**Picking out one of the crystals that contain cadmium by its band gap**

Goal: find, among 11 crystals that contain cadmium, a crystal with a band gap of 0.16 eV, within 0.03 eV. We run LDA (VWN) in FLEUR on one candidate at a time. For the structures, we started from ones relaxed with PBEsol. What we do know up front is the mean atomic mass of every candidate:

```
candidate     structure  mean atomic mass (u)
Cd4HgTe5            I-4                 128.8
Cd3Hg2S5          I-4m2                  89.9
ZnCdSnO4           Imma                  51.5
CdCuSb     half-Heusler                  99.2
EuCdCuPd          F-43m                 108.6
Mg2CdO3            Immm                  34.8
Cd4SeS3           P-43m                  78.1
Zr3Cd        Cu3Au type                  96.5
Zn2CdHgS4          P3m1                  71.5
Cd3Hg2Te5         I-4m2                 137.6
ZnCd2Te3           P3m1                 112.2
```

So to pick the next candidate, we lean on what earlier results show for crystals that contain cadmium: those with a higher mean atomic mass mostly have a smaller band gap.

The first candidate is ZnCdSnO4, which gives 0.42 eV. The value being too high, the search turns to Zn2CdHgS4, which has a higher mean atomic mass (71.5 u). Its calculated value is 0.60 eV. So Zn2CdHgS4 took us further from the target, even though mean atomic mass said otherwise. Mean atomic mass is only a rough guide, and the search continues. Since the result is above the target, we pick CdCuSb with its higher mean atomic mass of 99.2 u. That gives 0.00 eV. A straight line through the last two results puts the target at a mean atomic mass of about 91.8 u. The closest remaining candidate is Cd3Hg2S5, at 89.9 u, and it gives 0.16 eV. That's within the tolerance of the target, so we have found our crystal.